Matching a target substitution energy within a set of phosphorus-doped crystals

Here the search is over 11 phosphorus-doped crystals for a substitution energy of 3.079 eV, allowing 0.200 eV. The calculations are done one at a time with MACE-MPA-0 in MACE. For each candidate we already have the change in volume per atom from earlier calculations:

| candidate | crystal structure | defect | change in volume (%) |
|---|---|---|---|
| Pb4SeS3 | R-3m | P-doped, cell of 32 atoms | -0.119 |
| Hf2S | P6_3/mmc | P-doped, cell of 24 atoms | 0.267 |
| VSiC2 | P3m1 | P-doped, cell of 48 atoms | -0.698 |
| CdHgS2 | Pna2_1 | P-doped, cell of 32 atoms | 0.113 |
| LaGd3O6 | Pm | P-doped, cell of 30 atoms | 5.322 |
| ScAlGa4N6 | Cm | P-doped, cell of 36 atoms | 3.632 |
| Sn3Te2Se | P-3m1 | P-doped, cell of 24 atoms | -1.740 |
| YAs | rock salt | P-doped, cell of 32 atoms | -0.557 |
| SnO2 | Pa-3 | P-doped, cell of 24 atoms | 9.001 |
| TaN | WC type | P-doped, cell of 36 atoms | 2.207 |
| FeReAs | P-62m | P-doped, cell of 27 atoms | -1.022 |

For phosphorus-doped crystals, earlier results show that those with a larger change in volume per atom mostly have a higher substitution energy. That helps decide which candidate to try next.

The first candidate, P-doped VSiC2, gives 0.476 eV.

Too low, so the next choice is P-doped ScAlGa4N6, whose change in volume per atom is larger at 3.632 %. The result is 3.643 eV.

The linear estimate from the last two results is a change in volume per atom of roughly 2.861 %. P-doped TaN, with 2.207 %, is the closest of those left, and its result is 2.948 eV.

This crystal matches the target within tolerance, which ends the search.